The aim is to find, among 12 crystals that contain phosphorus, a crystal whose minimum direct gap is 1.4 eV to within 0.1 eV. Each candidate is calculated in turn with rSCAN using GPAW. The geometries used here come from an earlier relaxation with PBEsol.

Below are the candidates together with their mean atomic mass, which is known already.

```
candidate  structure  mean atomic mass (u)
Ga2AsP            Cm                    61
Li2ZnCdP2        R3m                    42
Ga8AsP7           Cm                    53
AlGaInP3          Cm                    51
GaIn2AsP2       P3m1                    73
AlGa5P6           Cm                    47
Al8AsP7           Cm                    32
Al3As2P         Imm2                    44
AlInSbP         P3m1                    74
Al4AsP3           Cm                    34
Al2GaAsP2      I-4m2                    43
In8AsP7           Cm                    76
```

Since earlier results for crystals that contain phosphorus show that a higher mean atomic mass mostly comes with a smaller minimum direct gap, that relation is used to decide which candidate to try. Al2GaAsP2 was calculated first and gives a minimum direct gap of 2.0 eV. As the result lies above the target, the search continues with Ga2AsP, where the mean atomic mass is higher at 61 u, and obtains 1.4 eV. This is the one we were after, which ends the search after two runs.